The search looks among 13 crystals that contain oxygen for one with a band gap of 8.52 eV, within 0.20 eV. Candidates are calculated one by one with r2SCAN+rVV10 in the unnamed code.

The mean atomic mass is already known for each candidate:

| candidate | mean atomic mass (u) |
|---|---|
| Ti2O3 (P2_1/m) | 28.75 |
| K2O (antifluorite) | 31.40 |
| TcAgO4 (I4_1/a) | 44.81 |
| LaTiO2N (P1) | 46.56 |
| BaTiO3 (Amm2) | 46.64 |
| SnO (Cmce) | 67.35 |
| MgCO3 (R-3c) | 16.86 |
| Ta2O5 (I4/mmm) | 63.13 |
| BeO (wurtzite) | 12.51 |
| PbO (P4/nmm) | 111.60 |
| TiO2 (I4_1/amd) | 26.62 |
| MgO (P6_3/mmc) | 20.15 |
| K2NiO2 (I4/mmm) | 33.78 |

Earlier data on crystals that contain oxygen show that the band gap is mostly smaller where the mean atomic mass is higher. This holds for crystals that contain oxygen and directs the search.

First, K2O is calculated: 2.22 eV.

This is too low, so a crystal with a lower mean atomic mass is next: BeO, at 12.51 u. It gives 8.54 eV.

This is the crystal that was looked for, and the search ends.